# The volume per atom of crystals of space group Pm that contain phosphorus and the search for a target value

Which of 10 crystals of space group Pm that contain phosphorus has a volume per atom of 29.090 Å³, within 0.600 Å³? To answer this, candidates are calculated one after another with r2SCAN in VASP. For every candidate, the mean atomic mass is known beforehand, as shown below.

| candidate | mean atomic mass (u) |
|---|---|
| AlIn3P4 | 61.92 |
| AlGa2InPN3 | 44.28 |
| Al3InAs2P2 | 50.94 |
| In4SbAsP2 | 89.74 |
| In4SbAs2P | 95.23 |
| In4AsP3 | 78.39 |
| B12BiSb2As3P6 | 41.37 |
| Al4SbAs2P | 51.31 |
| Al4AsP3 | 34.47 |
| Ga4SbAs2P | 72.68 |

The choice was guided by earlier results for crystals of space group Pm that contain phosphorus, among which those with a higher mean atomic mass mostly also have a larger volume per atom.

For the first candidate, B12BiSb2As3P6, the result is 13.749 Å³.

Since the value is too low, the next candidate is In4SbAs2P, with a higher mean atomic mass of 95.23 u. Its result is 29.391 Å³.

The search stopped here, since this crystal gives the required value within the tolerance.